## Reaching a target density for ZnCdCl4 (C2/m) by varying the biaxial strain in the (100) plane

At which biaxial strain in the (100) plane does the density of ZnCdCl4 (C2/m) reach 3.883 g/cm³, within 0.008 g/cm³? We answer this with PBE+D3(BJ) calculations in VASP. We can run calculations at -1.2, 0, +1.2 and +2.4 %, and at no other settings.

A first calculation at 0 % yields 3.829 g/cm³.

So far the value is too low. Since stretching a crystal usually lowers its density, the next run moves to the side that this points to, with -1.2 %, and gives 3.885 g/cm³.

That meets the target: at -1.2 %, the result is 3.885 g/cm³, after two runs in total.

Interpolated between the runs, the exact target of 3.883 g/cm³ falls at approximately -1.16 %.